**Screening crystals that contain lead for a given formation energy**

This section describes how I searched 14 crystals that contain lead for a formation energy of -0.69 eV/atom (within 0.10 eV/atom), computing the formation energy for each candidate in turn with SevenNet-l3i5 in SevenNet. For reference, the candidates and their mean nearest-neighbour distance, known from earlier calculations, are:

| candidate | mean nearest-neighbour distance (Å) |
|---|---|
| Ti2Pb2O5 (P4/mmm) | 2.15 |
| MnAlPb (P4/nmm) | 2.63 |
| ZrSn2Pb3O9 (Pmm2) | 2.16 |
| Zr2TiPb3O9 (Amm2) | 2.08 |
| Hf2SnPbO6 (Amm2) | 2.09 |
| SrSn2PbO6 (P4/mmm) | 2.23 |
| PbBi (P4/mmm) | 3.52 |
| Mg14SiPb (Amm2) | 3.09 |
| HgPbSe2 (P3m1) | 2.79 |
| ScTaPb2Se6 (Fm-3m) | 2.77 |
| Ba2TiPbO6 (Fm-3m) | 2.20 |
| HfTiPb2O6 (P4mm) | 2.06 |
| CdPbF4 (P4/mmm) | 2.45 |
| BaTiSnPbO6 (Ama2) | 2.06 |

Earlier results for crystals that contain lead show that those with a larger mean nearest-neighbour distance mostly have a higher formation energy. I used this to guide the choice of the next candidate.

For the first candidate, PbBi, the calculation gives 0.03 eV/atom. Because this is too high, I picked Mg14SiPb next, with a smaller mean nearest-neighbour distance (3.09 Å). The calculation yields 0.03 eV/atom. The value is above the target. Moving to a smaller mean nearest-neighbour distance, I calculated HgPbSe2, whose mean nearest-neighbour distance is 2.79 Å, and found -0.30 eV/atom. From a linear estimate based on the last two results, the target corresponds to a mean nearest-neighbour distance near 2.44 Å. The closest remaining candidate is CdPbF4, with 2.45 Å. Its result is -2.32 eV/atom. A linear estimate from the last two points gives a mean nearest-neighbour distance of about 2.72 Å, so I chose ScTaPb2Se6, whose mean nearest-neighbour distance of 2.77 Å is the nearest among the remaining candidates. This gives -0.65 eV/atom. With this result, the crystal meets the target value -0.69 eV/atom, and no further candidates were needed.